**Searching crystals with the Heusler structure for a target transverse speed of sound**

The aim is to find, among 11 crystals with the Heusler structure, a crystal whose transverse speed of sound is 2.38 km/s within 0.06 km/s. We use r2SCAN in GPAW 26.7.0 and calculate one candidate at a time.

From earlier calculations, the candidates have the following mean nearest-neighbour distances.

```
candidate,mean nearest-neighbour distance (Å)
Ca2LiTl,3.3291
AlRu2Mo,2.6374
NbAlRu2,2.6678
Ca2LiIn,3.3411
LiGa2Co,2.5219
CsNa2Sb,3.4949
LiCrRu2,2.5117
NaLi2As,2.7770
Hf2CoPd,2.8154
LiSc2Rh,2.8391
MnGaCo2,2.4651
```

In earlier results for crystals with the Heusler structure, a larger mean nearest-neighbour distance usually came with a lower transverse speed of sound. The search makes use of this. First we calculate LiGa2Co and obtain 2.94 km/s. Since the value is too high, we move to LiSc2Rh, which has a larger mean nearest-neighbour distance (2.8391 Å). The result is 2.45 km/s. The result is above the target. Next is Ca2LiTl, with a larger mean nearest-neighbour distance of 3.3291 Å, which gives 2.29 km/s. The search ends here without a match. Going by the results so far and the rule that guided the search, the crystal we want should have a mean nearest-neighbour distance between 2.8391 Å and 3.3291 Å, but none of the candidates we have not yet tried falls in that range. The closest result was that of LiSc2Rh, at 2.45 km/s.